Which of 9 crystals that contain indium has a minimum optical phonon frequency of 28.51 cm⁻¹, within 2.00 cm⁻¹? We calculated the minimum optical phonon frequency one candidate at a time with PBEsol in the unnamed code.

Earlier calculations give the mean nearest-neighbour distance of each candidate, listed below.

```
candidate         mean nearest-neighbour distance (Å)
Sc3InN (Pm-3m)                                  2.391
AlInAu6 (P4/mmm)                                2.848
InSb (wurtzite)                                 2.820
GaIn2AsP2 (Cm)                                  2.442
GaIn6P7 (R3)                                    2.478
InAs (wurtzite)                                 2.633
InBi (wurtzite)                                 2.906
GaIn5P6 (P3m1)                                  2.495
GaIn5N6 (P3m1)                                  2.099
```

Since crystals that contain indium with a larger mean nearest-neighbour distance have mostly shown a lower minimum optical phonon frequency in earlier results, the candidates are chosen with this in mind.

For GaIn6P7, the first candidate, the minimum optical phonon frequency is 69.14 cm⁻¹.

This is too high, so we turned to a crystal with a larger mean nearest-neighbour distance: InSb, whose mean nearest-neighbour distance is 2.820 Å, gives 28.17 cm⁻¹.

That is close enough to the target, 28.51 cm⁻¹, and the search ends with this crystal after two runs.